The target is a mean nearest-neighbour distance of 2.59 Å, within 0.02 Å. The candidates are 11 crystals of space group Pmm2 that contain ruthenium. Each is calculated in turn with PET-OMAD-S in UPET 0.3.1. For every candidate, the mean atomic mass is already known. It is listed below.

<table>
<tr><th>candidate</th><th>mean atomic mass (u)</th></tr>
<tr><td>Pt3Ru5</td><td>136.3</td></tr>
<tr><td>PtRu3</td><td>124.6</td></tr>
<tr><td>CuRu3</td><td>91.7</td></tr>
<tr><td>IrRu3</td><td>123.9</td></tr>
<tr><td>Al8CuRuMo2</td><td>47.7</td></tr>
<tr><td>TiTaNbRu3</td><td>104.2</td></tr>
<tr><td>TiNbAl4CuRu</td><td>51.7</td></tr>
<tr><td>RhRu5</td><td>101.4</td></tr>
<tr><td>AgIrRu2</td><td>125.6</td></tr>
<tr><td>TiRuMo2CN</td><td>61.1</td></tr>
<tr><td>NbRuN2</td><td>55.5</td></tr>
</table>

Earlier results for crystals of space group Pmm2 that contain ruthenium show a pattern. Those with a higher mean atomic mass mostly have a larger mean nearest-neighbour distance. This guides the choice. First candidate: IrRu3, with a mean nearest-neighbour distance of 2.64 Å. This is too high. So a crystal with a lower mean atomic mass comes next. That is TiTaNbRu3, with a mean atomic mass of 104.2 u. It gives 2.66 Å. TiTaNbRu3 breaks the rule of thumb. Its result moved away from the target. The mean atomic mass does not settle the matter alone. We keep searching. As the last result was too high, the search moved to a lower mean atomic mass and took CuRu3 (91.7 u), giving 2.58 Å. This crystal is the one we were looking for. The search ends.